Finding a crystal with a set shear modulus among crystals that contain tin

Among 9 crystals that contain tin, we look for one with a shear modulus of 66.8 GPa, to within 2.0 GPa. Calculations use MACE-MPA-0+D3(BJ) in MACE 0.3.16, one candidate per run. From earlier calculations, the volume per atom of each candidate is already known:

| candidate | volume per atom (Å³) |
|---|---|
| Si2GeSnO8 (P2/m) | 9.37 |
| Ce2SnO6 (P-3m1) | 12.64 |
| Sn3Se4S2 (Cm) | 24.53 |
| Sn5Se2S8 (P3m1) | 22.95 |
| SiSn3C4 (P-43m) | 14.50 |
| Hf2SiSnO8 (I-4m2) | 12.11 |
| MgTiCdSnO6 (R3) | 11.73 |
| MgZnSn2O6 (R3) | 11.55 |
| ZrSn2Se3S3 (Cm) | 24.06 |

Among crystals that contain tin, a larger volume per atom has mostly gone with a lower shear modulus in earlier results, and this guides which candidate we try.

First up is Sn3Se4S2, which gives 18.5 GPa.

The result is below the target, which points to a crystal with a smaller volume per atom. For SiSn3C4, with a volume per atom of 14.50 Å³, the value obtained is 65.9 GPa.

This crystal meets the target, and the search ends after two runs.